# Finding the thickness of a film with (10-10) faces that gives Si2GeC (P6_3mc) a target surface energy

For Si2GeC (P6_3mc) we ask which thickness of a film with (10-10) faces gives a surface energy of 0.67 J/m² within 0.03 J/m². The answer comes from a series of PBEsol calculations carried out in VASP. We can only run the calculation at the following settings: 5.9, 8.8, 11.8 and 14.7 Å.

We begin with 11.8 Å, which gives 0.45 J/m². That is too low, and from a single run we cannot tell which way to go. A second run at 14.7 Å gives 0.32 J/m². Since the result moved away from the target, we try the other side at 8.8 Å, which gives 0.67 J/m². Since this lies within the tolerance, we stop here.